The question here is the share of Sr replaced by Ba at which Sr4CaO5 (I4/m) attains a band gap of 2.844 eV, within 0.030 eV, and it is answered by calculations with r2SCAN in the unnamed code. Runs could be performed at 0, 25, 50, 75 and 100 % and at no other settings.

A first calculation at 50 % gives 2.902 eV.
This is too high, and one run does not show which way to go, so a second run is made at 75 %. It gives 2.751 eV.
Between 50 % and 75 %, which are neighbours among the available settings, the target of 2.844 eV is crossed, yet both results miss the tolerance. Of these, 50 % comes closest at 2.902 eV. Linear interpolation places the target near 60 %.